Screening crystals that contain ruthenium by density

Among 10 crystals that contain ruthenium, we look for one whose density is 15.0 g/cm³, to within 0.2 g/cm³. Each candidate is calculated in turn with PBE+D3(BJ), using the unnamed code. What we know in advance is the mean atomic mass of each candidate, shown in the table below.

\begin{tabular}{lrr}
\hline
candidate & structure & mean atomic mass (u) \\
\hline
IrRu3 & Cu3Au type & 124 \\
Ta3RuSeS7 & P3m1 & 79 \\
NbRu3 & Cu3Au type & 99 \\
RuBiO3 & R-3 & 72 \\
RuWO4 & P-6m2 & 58 \\
RuSe2 & Pa-3 & 86 \\
RuSe2 & CdI2 type & 86 \\
PdRu3 & Cu3Au type & 102 \\
RuSe2 & P6\_3/mmc & 86 \\
AgRu3 & Cu3Au type & 103 \\
\hline
\end{tabular}

Within crystals that contain ruthenium, earlier results show a higher mean atomic mass mostly paired with a higher density, and this is what guides the choice here.

1. The first candidate is RuWO4, whose density comes out as 8.3 g/cm³.
2. To bring the value up, we move to a higher mean atomic mass and take AgRu3, at 103 u. The calculation gives 11.9 g/cm³.
3. Too low. Following the rule of thumb, we choose IrRu3, whose mean atomic mass of 124 u is higher, and find 15.1 g/cm³.

The result meets the target of 15.0 g/cm³ within the tolerance, and this crystal is the one sought.